Question: which of 14 crystals that contain zinc has a density of 8.578 g/cm³, within 0.200 g/cm³? We calculate the density one candidate at a time, using r2SCAN+rVV10 in VASP 6.6.1. The mean atomic mass is already known for every candidate. It is listed below.

```
candidate	structure	mean atomic mass (u)
ZnPb3O4	P4mm	93.9
ZnSnO3	R3m	46.4
Zn2CrSe4	P-42m	71.2
ZnPt3	Cu3Au type	162.7
ZnSn4S5	I4/mmm	70.1
CaZnO2	R3m	34.4
ZnO	zinc blende	40.7
Zn4Te3S	Cm	84.5
MgZnBrN	R3m	45.9
ZnCd3Se2S2	Cm	78.1
ZnCu	Fd-3m	64.5
ZnGeO2	P4mm	42.5
MgZnO2	R3m	30.4
ZnCuO2	P4mm	40.2
```

The choice is guided by earlier results for crystals that contain zinc. They show that a higher mean atomic mass mostly comes with a higher density.

1. First up is ZnPt3, with a density of 18.373 g/cm³.
2. Above target. The next choice is Zn2CrSe4, with a lower mean atomic mass of 71.2 u. Its result is 4.566 g/cm³.
3. A straight line through the last two points hits the target near a mean atomic mass of 97.8 u. The best remaining match is ZnPb3O4, at 93.9 u. Its result is 8.703 g/cm³.

The result is close enough to the target. So this crystal is the one we wanted.